The aim of this part of the work was to locate the biaxial strain in the (0001) plane for which the minimum direct gap of Zn5TeSe2S2 (R3m) equals 0.270 eV within a tolerance of 0.006 eV. The calculations were carried out with PBEsol in VASP 6.6.1. Since runs are possible only at -0.8, 0, +0.8 and +1.6 %, the answer is restricted to these values.

We began at 0 %, where the calculation yields 0.322 eV. As this exceeds the target and the direction of the dependence was not yet known, we made a second run at +0.8 % and obtained 0.364 eV.

A straight line through the last two results reaches the target at about −0.99 %. The nearest available setting is −0.8 %, which gives 0.270 eV. The result is thus within the tolerance, and the search concluded after three runs in total.